Determination of the share of Al replaced by Ga at which AlCuO2 (P6_3/mmc) attains a target volume per atom

The question addressed was at which share of Al replaced by Ga the volume per atom of AlCuO2 (P6_3/mmc) attains 10.7 Å³, within 0.1 Å³. It was answered by r2SCAN calculations performed with VASP 6.6.1. Only the settings 0, 25, 50, 75 and 100 % can be used for the runs.

Initially, 100 % was used, and 11.0 Å³ was obtained. A value above the target was obtained in the first run, which used a setting at one end of the range. The search is therefore continued on the one remaining side, with 50 %. The result is 10.4 Å³. According to a straight line through the last two runs, the target lies at about 75 %. The closest setting available, 75 %, gave 10.7 Å³. This lies within the tolerance, and the search is ended.